**Selecting from crystals that contain oxygen by density**

Among 10 crystals that contain oxygen, the aim is a density of 5.1 g/cm³ within 0.1 g/cm³. Candidates are calculated one after another with SevenNet-0 in SevenNet. Known values of mean atomic mass for all candidates:

```
candidate               mean atomic mass (u)
Zn3CdO4 (P3m1)                          46.6
HfTiPb2O6 (Imm2)                        73.7
BaCaSn4Pb2O12 (P4/mmm)                  62.9
Ba2WPbO6 (I4/m)                         76.2
YCrO4 (I4_1/a)                          34.1
Ba3GeO (Pm-3m)                         100.1
Y2TaN3O (Immm)                          59.5
Sr2NbRuO6 (P4/mbm)                      46.5
YV2InO8 (I-4)                           36.1
Mg2Bi2O7 (C2/m)                         52.6
```

In earlier results for crystals that contain oxygen, those with a higher mean atomic mass were mostly the ones with a higher density. This is used to pick the next candidate.

1. First comes Y2TaN3O, whose density comes out as 7.2 g/cm³.
2. Since the result is too high, the next candidate has a lower mean atomic mass. YCrO4, with 34.1 u, gives 4.7 g/cm³.
3. A straight line through the last two results puts the target at a mean atomic mass of about 38.2 u. Of the candidates left, YV2InO8 comes nearest (36.1 u), and it gives 5.1 g/cm³.

That is close enough to 5.1 g/cm³, so the search stops after three runs.